### A search among crystals that contain tin for a given band gap

Among 15 crystals that contain tin, one with a band gap of 1.649 eV (tolerance 0.100 eV) is sought. Candidates are calculated one after the other with MS2 in GPAW. These calculations start from structures that had previously been relaxed with PBEsol. Each candidate's mean atomic mass, which is known beforehand, is given below.

| candidate | structure | mean atomic mass (u) |
|---|---|---|
| Si3Sn | P3m1 | 50.74 |
| Si2GeSnO8 | Pmmm | 31.29 |
| FeSn | P6/mmm | 87.28 |
| Zn3Sn2Te4Se | Cm | 102.29 |
| Si5SnPbC5 | Pm | 43.87 |
| BeSnSe2 | R-3m | 71.42 |
| CsRbSnCl6 | F-43m | 61.09 |
| CdSnO3 | R-3 | 55.82 |
| SiGe2Sn | P-4m2 | 73.01 |
| CuSn4 | Ccce | 107.68 |
| SnO2 | fluorite | 50.24 |
| TiGe2SnO6 | P4/mmm | 40.78 |
| Cu3Sn2Bi3 | Pmm2 | 131.87 |
| ScInSiSnO7 | P1 | 38.05 |
| GeSnO4 | I4_1md | 42.56 |

For crystals that contain tin, previous results indicate that the band gap is mostly smaller where the mean atomic mass is higher. This trend is used to choose candidates.

Starting with ScInSiSnO7, we obtain a band gap of 3.188 eV. The result lies above the target. We therefore move to a higher mean atomic mass and calculate SiGe2Sn (73.01 u), which yields 0.394 eV. From a linear estimate through the last two results, the target lies near a mean atomic mass of 57.31 u. The closest remaining candidate is CdSnO3, at 55.82 u, which gives 1.353 eV. A straight line through the last two results places the target at a mean atomic mass of about 50.51 u. The closest remaining candidate is Si3Sn (50.74 u), which gives 0.328 eV. This does not follow the rule of thumb: Si3Sn takes the result away from the target. Other factors besides the mean atomic mass play a part, and the search goes on. To bring the value up, we go to a lower mean atomic mass. The candidate TiGe2SnO6, at 40.78 u, gives 1.667 eV. The search is complete after five runs, with this crystal as the result.